This search looks for the biaxial strain in the (001) plane that gives CaMgSi2O6 (C2/c) a density of 3.138 g/cm³, within 0.010 g/cm³. All runs use rigid-ion Morse in LAMMPS. The available settings are -2, -1, 0, +1 and +2 %. No others can be run.

The search starts at 0 %, which gives 3.190 g/cm³.

Stretching a crystal usually lowers its density. The value so far is too high. So +1 % is tried next. It gives 3.139 g/cm³. The value is within the tolerance. The target was 3.138 g/cm³. Runs made: two runs.